Which of the crystals that contain silicon has the wanted effective electron mass?

In this part we want to find which of 12 crystals that contain silicon has an effective electron mass of 0.41 mₑ, within 0.03 mₑ. The effective electron mass is calculated for one candidate at a time with r2SCAN in VASP 6.6.1.

For each candidate, the band gap is known from previous calculations:

| candidate | band gap (eV) |
|---|---|
| ZrSiO4 (P2_1/c) | 3.091 |
| MgZnSiO4 (C2/m) | 4.077 |
| Sr2SiO4 (I4/mmm) | 4.681 |
| Mg6SiTe2C (Fm-3m) | 1.171 |
| BaHfSi3O9 (P-6c2) | 5.339 |
| Si3As3N (P6_3/m) | 0.505 |
| K3SiF7 (P4/mbm) | 7.149 |
| Mg3ZnSi2Ge2O12 (P1) | 3.784 |
| Zr3SiO8 (Immm) | 3.042 |
| Si22SnC (Amm2) | 0.530 |
| ZnSiSb2 (I-42d) | 0.812 |
| CaAgAuSiS4 (C2) | 1.132 |

Previous results for crystals that contain silicon suggest that the band gap and the effective electron mass tend to rise together: a larger band gap mostly means a larger effective electron mass. We let this guide our choice. For BaHfSi3O9, our first candidate, we get an effective electron mass of 0.61 mₑ. Since this is too high, the next candidate should have a smaller band gap. We chose MgZnSiO4 (4.077 eV) and got 0.38 mₑ. This matches 0.41 mₑ within the tolerance, so the search is over.